# Pressure needed for a target volume per atom in Ni3Cu3Sn2 (R3m)

Goal: find the pressure at which Ni3Cu3Sn2 (R3m) has a volume per atom of 12.21 Å³, within 0.07 Å³. We use PET-OMat-S calculations in UPET. Values are available at 0, 5, 10 and 20 GPa. Other settings have no entries.

The first run, at 0 GPa, gives 13.60 Å³.
The value so far is too high. Since pressure lowers the volume per atom, the next run uses 10 GPa. It gives 12.79 Å³.
A straight line through the last two runs reaches the target at about 17.2 GPa. The nearest available setting is 20 GPa. It gives 12.20 Å³.
This is within the tolerance. The search ends here.